Target: a density of states near the Fermi level of 0.705 states/eV per atom ± 0.010 states/eV per atom, among 12 films that contain tantalum. Each density of states near the Fermi level is calculated individually with LDA in VASP 6.6.1. The mean nearest-neighbour distance of each candidate is known from earlier calculations:

```
candidate        crystal structure                    film  mean nearest-neighbour distance (Å)
TiTaAl4(010)                  Amm2                   7.7 Å                                2.710
Ti2TaSi6(100)                    –  7 Å, Ta at the surface                                2.452
TaNbAsP(100)                  Imm2                   6.7 Å                                2.462
TaW5(100)                     P2/m                  10.9 Å                                2.616
TaAl2Ni(100)                 I-4m2                   5.6 Å                                2.569
Ta3Nb2N5(11-20)                  –  7 Å, Nb at the surface                                2.123
Ta2NbAl9(100)                 C2/m                   8.5 Å                                2.671
TaN(11-20)                       –  7 Å, Ta at the surface                                2.121
TaMoC2(11-20)                P-6m2                   4.4 Å                                2.070
Ta2VCN2(010)                  Amm2                  17.8 Å                                1.964
Ta3W2N5(11-20)                   –   7 Å, W at the surface                                2.109
TiTaSi4(010)                P2_1/m                   3.6 Å                                2.436
```

In earlier results for films that contain tantalum, the density of states near the Fermi level is mostly higher where the mean nearest-neighbour distance is larger. The search relies on this within these crystals. The search begins with Ta2VCN2(010), whose density of states near the Fermi level is 0.489 states/eV per atom. That is too low, so a crystal with a larger mean nearest-neighbour distance comes next: TaNbAsP(100), with a mean nearest-neighbour distance of 2.462 Å. It gives 0.655 states/eV per atom. A linear estimate from the last two results points to a mean nearest-neighbour distance near 2.612 Å. The closest remaining candidate is TaW5(100), at 2.616 Å, with a result of 0.780 states/eV per atom. The last two results, on a straight line, reach the target at a mean nearest-neighbour distance of about 2.524 Å. We take TaAl2Ni(100) (2.569 Å), the nearest remaining, and get 0.705 states/eV per atom. This is the crystal the search was looking for.